We search among 15 crystals that contain sulfur for one with a minimum direct gap of 1.28 eV within 0.05 eV, computing one candidate after the other with WC in Quantum ESPRESSO. All structures were relaxed with PBE before these calculations. For each candidate, the mean atomic mass is already known:

| candidate | mean atomic mass (u) |
|---|---|
| Mg5SeS4 (R3m) | 32.87 |
| Na4SeS (Amm2) | 33.83 |
| CuAg2TeS3I (Cm) | 78.75 |
| TlReS4 (I4_1/amd) | 86.47 |
| Ga2S3 (Cc) | 47.13 |
| ZrHfS4 (P-4m2) | 66.33 |
| CuAu2TeS3I (Cm) | 101.02 |
| Pb5Te4S (R3m) | 157.85 |
| MgPb2S3 (P-3m1) | 89.15 |
| Zn5SeS4 (R3m) | 53.41 |
| Hf3TiS8 (P-4m2) | 69.98 |
| SnPbTeS (Cm) | 121.39 |
| Mg2TeS (P3m1) | 52.07 |
| Pb2SeS (Pmmn) | 131.36 |
| ZnHgS2 (P3m1) | 82.52 |

Earlier results on crystals that contain sulfur guide the search. In that group, crystals whose mean atomic mass is higher mostly have a smaller minimum direct gap. First we compute Mg5SeS4 and find a minimum direct gap of 2.48 eV. Too high, so we turn to a higher mean atomic mass and pick CuAu2TeS3I (101.02 u). The result is 0.69 eV. Fitting a straight line to the last two results places the target at a mean atomic mass of about 78.56 u. CuAg2TeS3I, at 78.75 u, is the closest of those left, and its result is 0.64 eV. CuAg2TeS3I goes against the rule of thumb and moves away from the target. The mean atomic mass alone does not decide, and we go on. We need a lower mean atomic mass and take Na4SeS, with 33.83 u. It returns 1.31 eV. The result satisfies the target 1.28 eV, so the search ends here. It takes four runs.